Our task is to find the pressure at which CsCl (CsCl type) has a shear modulus of 15.7 GPa, within 0.6 GPa. We shall do this by running PBEsol calculations in Quantum ESPRESSO. Each calculation has to use one of the settings listed here: 0, 1.5, 3, 4.5 and 6 GPa.

Our first calculation is at 0 GPa. The result is 10.9 GPa. Because the first run was already at an extreme setting and came out too low, only settings in the other direction remain. We therefore move to 1.5 GPa, which gives 14.6 GPa. The direction was right and the step too small, so we try 3 GPa next. It gives 17.7 GPa. The search stops here without a setting that works. For 1.5 GPa and 3 GPa, which sit side by side among the available settings, the results lie either side of 15.7 GPa but both fall outside the tolerance. The better of the two is 1.5 GPa, at 14.6 GPa. A straight line between them crosses the target at about 2.0 GPa.